Finding the biaxial strain in the (001) plane at which Ta4Al11Ni (C222) reaches a set strain normal to the plane

This search concerns Ta4Al11Ni (C222): which biaxial strain in the (001) plane gives a strain normal to the plane of 1.0 %, within 0.2 %? Each run is a SevenNet-0 calculation in SevenNet. We can only run the calculations at -2, -1, +1 and +2 %.

We start at +2 % and get -1.6 %.

Our value is too low, and a crystal that is stretched in a plane usually gets thinner across it. The search therefore moves to -1 %, where we get 1.0 %.

That meets the target: at -1 % the value is 1.0 %. This took two runs.